Finding a crystal with a chosen mean nearest-neighbour distance among crystals of space group Pnma

This part records a search among 10 crystals of space group Pnma for a mean nearest-neighbour distance of 1.823 Å, within 0.050 Å. Each candidate was calculated on its own with MACE-MPA-0+D3(BJ) in MACE 0.3.16. Each candidate is listed below with its mean atomic mass, known in advance.

| candidate | mean atomic mass (u) |
|---|---|
| GdScO3 | 50.0 |
| YAlO3 | 32.8 |
| CsPbBr3 | 116.0 |
| CsCSN | 47.7 |
| Sb2Se3 | 96.1 |
| LaLuS3 | 82.0 |
| TiNiGe | 59.7 |
| Li3AsO4 | 20.0 |
| CsPbI3 | 144.2 |
| CsPbCl3 | 89.3 |

I chose candidates using a trend from earlier results for crystals of space group Pnma. Within this group, a higher mean atomic mass is mostly accompanied by a larger mean nearest-neighbour distance.

The search began with CsPbCl3, which gave a mean nearest-neighbour distance of 2.972 Å.

To bring the value down, I turned to a crystal with a lower mean atomic mass. That was Li3AsO4, at 20.0 u, which gave 1.804 Å.

This crystal is the one I was looking for, so the search ends here.